For MgAl2C2 (P-3m1), the biaxial strain in the (0001) plane required to bring the volume per atom to 11.63 Å³, within 0.03 Å³, was established by a series of PBEsol calculations with VASP. Only the settings -1.2, 0, +1.2 and +2.4 % could be sampled in the calculations.

A value of 11.82 Å³ resulted from the initial run at +2.4 %. The value obtained so far was too high. Since stretching a crystal usually gives it more volume, the search moved to +1.2 %, which gave 11.61 Å³. This is within the tolerance, and the search was therefore ended.